**Share of Se replaced by S required for a target Debye temperature in GaAgHg2Se4 (I-42m)**

At which share of Se replaced by S does the Debye temperature of GaAgHg2Se4 (I-42m) come to 199 K, to within 2 K? Calculations with PET-OMat-S in UPET 0.3.1 are used to find out. Only the settings 0, 25, 50, 75 and 100 % can be run.

A first calculation at 0 % yields 169 K. Run 1 was made at an extreme setting. Its result falls short of the target, which leaves the settings on one side as the only candidates. 25 % follows and yields 175 K. Direction correct, step insufficient. The next run at 50 % gives 182 K. Continuing in the same direction, a run at 75 % gives 191 K. A linear estimate from the last two points puts the target near 97 %. The run at 100 %, the closest available setting, gives 199 K. The result is within the tolerance, so no further runs are needed. Total: five runs.